For 16 crystals of four elements, the question is which one has a minimum direct gap of 3.7 eV within 0.1 eV. Runs use r2SCAN with the unnamed code, one crystal at a time.

Earlier calculations give the volume per atom of each candidate, listed below.

```
candidate     structure  volume per atom (Å³)
AlGa3AsP3            Cm                  20.9
Mg2ZnCdSe4         P3m1                  26.0
La2MgTiO6           R-3                  12.1
ScGaInN3           C2/c                  11.2
LaTiNO2            Pmma                  12.3
MgHfAl2O6        P4/mmm                   9.4
Zr2HfSiO8            Pm                  11.5
BaSrZr2O6        P4/mmm                  14.6
Al4GaAsP4           R3m                  20.9
Zn2Pb3Te4Se        C2/m                  32.3
Ti2SiGeO8         I-4m2                  10.1
Ba2LaTaO6         Fm-3m                  16.4
Y2ScCu3O6          C2/m                  14.4
Na2La2Si3O10     I4/mmm                  10.7
YGaIn2N4             Cm                  15.1
AlGaAg2Se4          I-4                  24.7
```

The candidates are crystals of four elements. Earlier results for crystals of four elements indicate that a larger volume per atom mostly comes with a smaller minimum direct gap, and this guides which candidate is tried.

The search begins with ScGaInN3, whose minimum direct gap comes out at 2.2 eV. The result falls short of the target. Next is MgHfAl2O6, whose volume per atom is smaller at 9.4 Å³, and it gives 3.7 eV. This crystal is the one sought, and the search ends after two runs.